Which of these 11 crystals that contain caesium has a volume per atom of 44.976 Å³, within 1.000 Å³? The volume per atom is calculated with PBE in the unnamed code, one candidate at a time. We already have the mean atomic mass for all candidates, as shown here:

<table>
<tr><th>candidate</th><th>mean atomic mass (u)</th></tr>
<tr><td>CsMg2Br2 (P6/mmm)</td><td>68.3</td></tr>
<tr><td>CsB5 (Pmmm)</td><td>31.2</td></tr>
<tr><td>CsI3 (Im-3m)</td><td>128.4</td></tr>
<tr><td>Cs3Si (Cu3Au type)</td><td>106.7</td></tr>
<tr><td>Cs3Ir (P6_3/mmc)</td><td>147.7</td></tr>
<tr><td>Cs2Na (I4/mmm)</td><td>96.3</td></tr>
<tr><td>CsLiIr (P4/nmm)</td><td>110.7</td></tr>
<tr><td>CsTaB (Immm)</td><td>108.2</td></tr>
<tr><td>CsLi2 (P-6m2)</td><td>48.9</td></tr>
<tr><td>CsBe3Ag (P4/mmm)</td><td>53.6</td></tr>
<tr><td>CsH5 (P6/mmm)</td><td>23.0</td></tr>
</table>

In earlier results for crystals that contain caesium, the ones with a higher mean atomic mass have mostly had a larger volume per atom too. We use this to pick the next candidate. The first candidate is CsB5, with a volume per atom of 27.452 Å³. That is too low, so next comes a crystal with a higher mean atomic mass: CsMg2Br2, at 68.3 u. It gives 44.134 Å³. This crystal is the one we were after, and the search ends.